Picking from crystals of space group Pm by band gap

Among 8 crystals of space group Pm I want to find one with a band gap of 3.111 eV, within 0.100 eV. The band gap is computed with vdW-DF-cx in VASP for one candidate after another. I should add that the structures themselves were relaxed earlier with PBEsol, not with the method used for these values.

What I have to start with is the mean atomic mass of each candidate, listed below.

```
candidate    mean atomic mass (u)
Cs2PNO6                        41
MgCd3Se2S2                     73
Ta2NbPC2                       85
Ta2NbAs2P                     106
Si8GeSnC10                     27
CsGeI2F                        96
K2PNO6                         22
HfTi3Si2Ge2                    65
```

For crystals of space group Pm, I know from earlier results that the band gap mostly falls as the mean atomic mass rises. Where I need a smaller band gap, I pick a candidate whose mean atomic mass is higher. The first candidate is Ta2NbPC2. It gives 0.000 eV. Too low, then. I move to K2PNO6, whose mean atomic mass is lower at 22 u, and get 3.061 eV. That meets the target 3.111 eV within the tolerance, so the search ends with this crystal.